Matching a wanted volume per atom within crystals that contain niobium

We search 12 crystals that contain niobium for a volume per atom of 12.80 Å³, within 0.90 Å³, calculating one candidate at a time with PBE in the unnamed code.

Each candidate's mean atomic mass is already available, as listed here.

\begin{tabular}{lrr}
\hline
candidate & structure & mean atomic mass (u) \\
\hline
Nb2H3 & P-3m1 & 37.8 \\
NbAu & P6/mmm & 144.9 \\
Nb3Cr & Fm-3m & 82.7 \\
Cs3Nb & Cu3Au type & 122.9 \\
Nb3B5 & P-62m & 41.6 \\
NbAl6W & Fm-3m & 54.8 \\
Nb3C & Fm-3m & 72.7 \\
Nb2H3 & P4/mmm & 37.8 \\
Nb2PtSe5 & P3m1 & 97.0 \\
KNbO3 & cubic perovskite & 36.0 \\
RbNbTe2 & P-6m2 & 108.4 \\
NaHf3NbBi3 & Pm-3m & 159.8 \\
\hline
\end{tabular}

Among crystals that contain niobium, a higher mean atomic mass has mostly gone with a larger volume per atom in earlier results, and the search uses this.

Starting with RbNbTe2, we obtain a volume per atom of 29.91 Å³. The result is above the target. We turn to NbAl6W, whose mean atomic mass is lower at 54.8 u, and obtain 32.28 Å³. Contrary to the expectation from its mean atomic mass, NbAl6W is further from the target. We continue with this in mind. To lower the result, we choose KNbO3, whose mean atomic mass of 36.0 u is lower. The calculation gives 13.06 Å³. The search stops here, since this crystal meets the requirement. It took three runs.